Target: lattice parameter c of AlB5P6 (Amm2) equal to 17.486 Å, within 0.007 Å. The pressure needed is found from PBE+D3(BJ) calculations in GPAW 26.7.0. No settings other than 0, 1.5, 3 and 6 GPa can be run.

Run 1, at 0 GPa: 17.506 Å. Result so far: too high. It is known that pressure usually shortens the lattice parameters. Accordingly, 3 GPa was run next and gave 17.438 Å. The linear estimate is about 0.9 GPa. Nearest setting: 1.5 GPa. Result: 17.470 Å. The target of 17.486 Å is bracketed by the results for 0 GPa and 1.5 GPa, and these settings are neighbours, but both results are outside the tolerance. The search therefore ends without a setting. The closest result is 17.470 Å, obtained with 1.5 GPa. A straight line between the two results gives about 0.8 GPa.